## Screening crystals of space group P3m1 for a given minimum direct gap

Among 11 crystals of space group P3m1, we look for one with a minimum direct gap of 3.096 eV, within 0.100 eV. Each candidate is calculated in turn with HSE06 in VASP. The geometries come from an earlier relaxation with PBEsol. The mean atomic mass of each candidate is already known and listed below.

| candidate | mean atomic mass (u) |
|---|---|
| MgSiSbN | 47.0 |
| MgZnHgTe3 | 112.2 |
| YGaN2 | 46.7 |
| ZnHg3Se4 | 122.9 |
| SiGe5 | 65.2 |
| Al2GaP3 | 36.1 |
| AlGa2As2P | 57.9 |
| Ge2SnTe3 | 107.8 |
| ScAl3N4 | 22.7 |
| Al4Ga2P5N | 34.7 |
| BeCd2Te3 | 102.8 |

Previous work on crystals of space group P3m1 shows that their mean atomic masses and minimum direct gaps mostly move in opposite directions, which guides the selection. First comes MgZnHgTe3, whose minimum direct gap is 1.182 eV. The last value is too low. A lower mean atomic mass points to AlGa2As2P, at 57.9 u, which gives 1.990 eV. Since the value falls short of the target, ScAl3N4 follows, with a lower mean atomic mass of 22.7 u. It yields 4.384 eV. Based on a straight line through the last two values, the target lies at a mean atomic mass of approximately 41.6 u. The closest candidate not yet calculated is YGaN2, at 46.7 u, and its result is 2.338 eV. A straight line through the last two results puts the target at a mean atomic mass of about 37.8 u. Of the remaining candidates, Al2GaP3 comes nearest, with 36.1 u, and it gives 3.027 eV. Its value matches the target of 3.096 eV within the tolerance, so this is the crystal the search looked for.